# Selecting, from crystals with the Heusler structure that contain silicon, a crystal of given Fermi velocity

Among 9 crystals with the Heusler structure that contain silicon, one with a Fermi velocity of 3.12 ×10⁵ m/s within 0.10 ×10⁵ m/s is sought. Candidates are calculated one after the other with PBE using GPAW 26.7.0.

Earlier calculations provide the volume per atom for every candidate. These values are collected below.

```
candidate  volume per atom (Å³)
MnNi2Si                    11.6
VFe2Si                     11.2
VMn2Si                     11.4
BeCo2Si                     9.7
Ni2RuSi                    11.9
MnRh2Si                    13.5
VOs2Si                     13.3
Ru2SiGe                    13.4
RuWSi2                     13.6
```

As earlier results for crystals with the Heusler structure that contain silicon show, those with a larger volume per atom mostly have a higher Fermi velocity as well, and this relationship informs the order in which candidates are examined.

The search begins with MnRh2Si, for which the calculation gives 3.84 ×10⁵ m/s.

The result is above the target, which points to a crystal with a smaller volume per atom. For Ru2SiGe, with a volume per atom of 13.4 Å³, the value obtained is 8.34 ×10⁵ m/s.

With Ru2SiGe, the result diverged from the target in spite of the rule of thumb, which suggests that more than the volume per atom is involved. Since the result exceeds the target, the next candidate is chosen with a smaller volume per atom. This is BeCo2Si, with a volume per atom of 9.7 Å³, and its calculation yields 3.11 ×10⁵ m/s.

With this result, the crystal sought has been found, the target of 3.12 ×10⁵ m/s having been met after three runs.